The aim is to find the share of Cu replaced by Ni at which the mean nearest-neighbour distance of CuO (P4_2/mmc) reaches 1.880 Å, within 0.003 Å. This is determined by calculations with PBEsol in the unnamed plane-wave code. The admissible settings for a run are limited to 0, 50, 75 and 100 %.

The first run, at 0 %, gives 1.927 Å. At the limit of the range the value obtained was higher than required. The search therefore moves inward to 75 %, for which the calculation gives 1.867 Å. Drawing a straight line through the two latest results gives about 59 % for the target. The run is made at 50 %, the nearest available setting, and yields 1.879 Å. This satisfies the tolerance. In total the search comprised three runs.